# Locating the biaxial strain in the (100) plane that yields the required density in MnCdCoSi (P4mm)

This entry records a search for the biaxial strain in the (100) plane that brings the density of MnCdCoSi (P4mm) to 7.958 g/cm³, with a tolerance of 0.030 g/cm³. Each run uses PBEsol in VASP. Calculations are available only at 0, +1.2, +2.4 and +3.6 %.

The first run, at 0 %, gives 8.169 g/cm³.

At this stage the result is too high. It is known that stretching a crystal usually lowers its density, so the search moved to +2.4 %, which gave 7.893 g/cm³.

The results at 0 % and +2.4 % bracket the target. A run at +1.2 %, which lies between them, gives 8.033 g/cm³.

The target of 7.958 g/cm³ falls between the results of two adjacent settings, +1.2 % and +2.4 %, and no available setting lies between these. Neither result is within the tolerance. The best available is +2.4 %, giving 7.893 g/cm³, and a straight-line estimate places the target near +1.8 %.

For reference, the runs are summarised here in the sequence in which they were made.

```
strain (%)  density (g/cm³)
0                     8.169
2.4                   7.893
1.2                   8.033
```